### Search over shear strain between [1-100] and [0001] for a target band gap of SiC (P6_3mc)

Runs with PBEsol in ABINIT 10.8.3 were carried out on SiC (P6_3mc) to find the shear strain between [1-100] and [0001] that gives a band gap of 2.100 eV, within 0.008 eV. Runs are possible at 0, +1.2, +2.4 and +3.6 % and at no other settings.

A first run was made at +2.4 %, giving 2.007 eV. A second run at 0 % was needed, because the value was too low and one run alone gives no direction. It yielded 2.117 eV. As the target is enclosed by the runs at 0 % and +2.4 %, the setting +1.2 % between them was chosen. It gave 2.079 eV. Neither 0 % nor +1.2 % gives a result within the tolerance, although the target of 2.100 eV lies between their results and no setting exists between them. The setting 0 % comes closest, with 2.117 eV. A linear estimate puts the target at about +0.5 %.